Target: electron affinity of 5.614 eV for HfSe2 (P6_3/mmc), within 0.009 eV. Setting to vary: number of layers. Calculations with PBE+D3(BJ) in GPAW 26.7.0. The available settings are 1, 2, 3 and 4 layers. Nothing in between can be run.

Run 1, at 4 layers, gives 5.640 eV.

Too high at the first run, which sat at the edge of the settings. So we can only go one way. The next run uses 2 layers. Result: 5.567 eV.

Bracketed between 2 layers and 4 layers. At 3 layers: 5.617 eV.

This meets the target of 5.614 eV. Done after three runs.